At which strain along [001] under uniaxial stress does the minimum direct gap of Cs2Au2I3Cl3 (Fmm2) reach 0.704 eV, within 0.004 eV? I ran PBE calculations in CP2K to find out. For this check, the available settings are -1.2, 0, +1.2 and +2.4 %, so the answer has to come from one of those.

At 0 % the result is 0.676 eV. The value is below the target, but one run says nothing about the slope. A second run at -1.2 % gives 0.705 eV. That meets the target of 0.704 eV: -1.2 % gives 0.705 eV, after two runs in total.